Choosing the strain along [001] under uniaxial stress that gives ZrO2 (P2_1/c) a wanted transverse strain

At which strain along [001] under uniaxial stress does the transverse strain of ZrO2 (P2_1/c) come to −0.21 %, within 0.04 %? This is answered with calculations in SIESTA, using PBEsol. The only settings that can be computed are -2, -1, +1 and +2 %.

The search starts at −1 %. The result is 0.17 %.

At this point the value is too high. The relevant fact is that a crystal that is stretched in one direction usually shrinks across it. This points to +2 % as the next setting. The run gives −0.44 %.

A linear estimate from the last two runs puts the target near +0.9 %. The closest setting that can be used is +1 %. The run there gives −0.21 %.

That meets the target of −0.21 %. No further runs are needed.